Target: a mean nearest-neighbour distance of 2.17 Å, within 0.03 Å, among 11 crystals of space group Amm2. Candidates are computed one by one using SevenNet-0 in SevenNet 0.13.0.

The mean atomic mass is already known for all candidates:

```
candidate,mean atomic mass (u)
BaCaTi4Pb2O12,49
AuPd5Sn2,121
ZrHf3O8,63
HfTi2NbPb4O12,69
Mn3Ga2Fe3,59
ZnAl4CdO8,30
KNaTa2O6,52
Cr2WB3,53
NaLiCl2O8,19
Be3CdO4,25
Nb2SbO7F,40
```

The choice is guided by earlier results for crystals of space group Amm2: where the mean atomic mass is higher, the mean nearest-neighbour distance is mostly larger.

1. First up is ZnAl4CdO8: 1.95 Å.
2. Below the target, hence KNaTa2O6 next, whose mean atomic mass of 52 u is higher. Result: 2.16 Å.

That matches 2.17 Å within tolerance, and this crystal is the one looked for, found after two runs.